The question is what thickness of a film with (100) faces brings the surface energy of NbAs2 (C2/m) to 1.395 J/m², give or take 0.020 J/m². It is settled by PET-OMat-S+D3(BJ) calculations in UPET. Calculations are limited to 4.1, 8.2, 12.3 and 16.4 Å.

The search begins at 16.4 Å, which gives 1.742 J/m². 8.2 Å comes next and gives 1.725 J/m². The opening run, made at the end of the range, came out too high, which left only one direction to search. The last step went the right way but not far enough. Next is 4.1 Å, which gives 1.403 J/m². The result is within the tolerance. The search is complete after three runs.